Search over 14 crystals of four elements for a Young's modulus of 84 GPa, to within 10 GPa. Calculations: MACE-MPA-0 in MACE, one crystal at a time.

The candidates and their volumes per atom, known from earlier runs:

| candidate | structure | volume per atom (Å³) |
|---|---|---|
| Co3Mo3SiGe2 | P-6 | 12.97 |
| Zn2Cd3CuO6 | P3m1 | 14.45 |
| CuSiH2O4 | Pm | 7.95 |
| In2Au2SnSb | Amm2 | 25.84 |
| Sr2TiRuS6 | I4/m | 20.80 |
| YScIn2O6 | R3 | 13.36 |
| Ba2ScTaO6 | Amm2 | 14.57 |
| Hf2CrCN2 | I4/mmm | 10.76 |
| MgCd3Se2S2 | Cmm2 | 27.43 |
| ScAlIn2N4 | Pmmm | 11.57 |
| Zn6Te2SeS3 | Pmm2 | 23.77 |
| CoAgPtRu | Pmmm | 14.53 |
| ZrNbSi2O8 | I-4 | 9.97 |
| YSc2AlN4 | R-3m | 11.56 |

Earlier results for crystals of four elements show that those with a larger volume per atom mostly have a lower Young's modulus. Used this to choose the next candidate. Run 1: In2Au2SnSb, with a Young's modulus of 26 GPa. Too low, so next a crystal with a smaller volume per atom: Zn6Te2SeS3 (volume per atom 23.77 Å³), which gives 60 GPa. From a linear estimate the target should lie at a volume per atom of about 22.31 Å³. The nearest candidate still untried is Sr2TiRuS6, at 20.80 Å³, which gives 81 GPa. Match found: this is the crystal that was looked for. Search closed.